Screening crystals that contain aluminium by formation energy

For 12 crystals that contain aluminium, a formation energy of -0.1648 eV/atom is sought, within 0.0200 eV/atom. One candidate at a time is calculated, using BEEF-vdW in VASP. The mean nearest-neighbour distance of each candidate is known from earlier calculations. The values are listed below.

```json
[
  {"candidate": "Y3Al4Ni (Im-3m)", "mean nearest-neighbour distance (Å)": 3.02},
  {"candidate": "TaNb2Al7Ni2 (Cm)", "mean nearest-neighbour distance (Å)": 2.67},
  {"candidate": "AlCuMo (Imma)", "mean nearest-neighbour distance (Å)": 2.56},
  {"candidate": "Mg2NbAlO6 (Fm-3m)", "mean nearest-neighbour distance (Å)": 2.03},
  {"candidate": "AlGaIn2Se4 (I-42m)", "mean nearest-neighbour distance (Å)": 2.64},
  {"candidate": "AlCuW (Imma)", "mean nearest-neighbour distance (Å)": 2.56},
  {"candidate": "TaAlMoC (P6_3mc)", "mean nearest-neighbour distance (Å)": 2.30},
  {"candidate": "TiNbAlW (P4mm)", "mean nearest-neighbour distance (Å)": 2.77},
  {"candidate": "Al5Sb2As3 (Imm2)", "mean nearest-neighbour distance (Å)": 2.53},
  {"candidate": "AlGaCo2 (P4/mmm)", "mean nearest-neighbour distance (Å)": 2.48},
  {"candidate": "Al7Co5Pt2 (P2/m)", "mean nearest-neighbour distance (Å)": 2.50},
  {"candidate": "AlGaIn2P4 (P-4m2)", "mean nearest-neighbour distance (Å)": 2.45}
]
```

Among crystals that contain aluminium, a larger mean nearest-neighbour distance has mostly been found together with a higher formation energy. The choice of candidates is guided by this.

The first candidate is Al5Sb2As3. Its formation energy comes out as -0.3288 eV/atom. The value is too low. The next candidate, AlCuMo, has a larger mean nearest-neighbour distance (2.56 Å). For it, -0.1558 eV/atom is obtained. This is the crystal that was looked for, and the search ends.